Which of the crystals of space group R3m has the volume per atom we want

Which of these 14 crystals of space group R3m has a volume per atom of 14.5 Å³, within 0.6 Å³? We find out by calculating volume per atom for one candidate after another with LDA in SIESTA 5.4.2.

We already have the mean atomic mass for every candidate, listed below.

| candidate | mean atomic mass (u) |
|---|---|
| Ge2Pb5C3 | 121.73 |
| MoAsI | 99.26 |
| Ti2BrN2Cl | 39.85 |
| NiAgSbCl | 80.94 |
| InB4Sb5 | 76.69 |
| AlN | 20.49 |
| InBiSe3 | 112.14 |
| MgZn2S3 | 41.87 |
| Al2In3As3P2 | 68.51 |
| AlIn4Sb5 | 109.51 |
| Mg5TeSe2S2 | 47.12 |
| TiGePTe2 | 81.33 |
| Ga4InAs2P3 | 63.65 |
| Hf2Ti2TaN5 | 70.37 |

For crystals of space group R3m, a higher mean atomic mass has mostly gone with a larger volume per atom in earlier results, so that's a useful guide here.

1. We begin with MgZn2S3 and get a volume per atom of 20.1 Å³.
2. Since the result is above the target, we pick AlN with its lower mean atomic mass of 20.49 u. That gives 10.2 Å³.
3. From a straight line through the last two results, the target sits at about 29.78 u in mean atomic mass. Nearest of the remaining candidates is Ti2BrN2Cl (39.85 u), which gives 14.7 Å³.

That's on target: Ti2BrN2Cl gives 14.7 Å³, and it took three runs in total.